Here is how I found the biaxial strain in the (0001) plane at which Sr3LiIrO6 (R-3c) has a volume per atom of 13.47 Å³, to within 0.01 Å³. All runs were done with PBEsol in VASP 6.6.1. Bear in mind that the calculations can be set up at -0.5, 0, +0.5 and +1 % and at no other settings.

I started at 0 % and got 13.37 Å³. The value so far was too low, and since stretching a crystal usually gives it more volume, the next setting had to lie on the side that corrects this. I chose +1 %, which gave 13.55 Å³. A straight line through the last two runs reaches the target at about +0.56 %, and the nearest setting available is +0.5 %, which gave 13.46 Å³. Since this lies within the tolerance, the search was complete after three runs.

All of the runs described so far are listed below, from first to last.

```
strain (%)  volume per atom (Å³)
0                          13.37
1                          13.55
0.5                        13.46
```